PBEsol calculations in GPAW locate the biaxial strain in the (010) plane that gives In5As3P2 (Imm2) a mean nearest-neighbour distance of 2.569 Å, within 0.001 Å. We can run calculations only at -0.75, 0, +0.75 and +1.5 %.

The first run, at 0 %, gives 2.577 Å. The current result is too high, and stretching a crystal usually moves its atoms apart. The search therefore tries −0.75 % next and obtains 2.569 Å. This lies within the tolerance around the target of 2.569 Å, so the search stops after two runs.